To find where the mean nearest-neighbour distance of Al3In4As4P3 (R3m) comes to 2.461 Å, within 0.001 Å, we vary the biaxial strain in the (0001) plane and calculate each setting with GFN1-xTB in tblite. Each candidate setting must come from this list: -1, -0.5, 0, +0.5 and +1 %.

Starting at 0 %, we get 2.466 Å. The current value is too high. It is known that stretching a crystal usually moves its atoms apart, so the search shifts to −0.5 % and finds 2.463 Å.

Fitting a straight line to the last two runs, we expect the target at about −0.83 %. The run at −1 %, the nearest setting, returns 2.461 Å. That is within the tolerance, so the search stops here.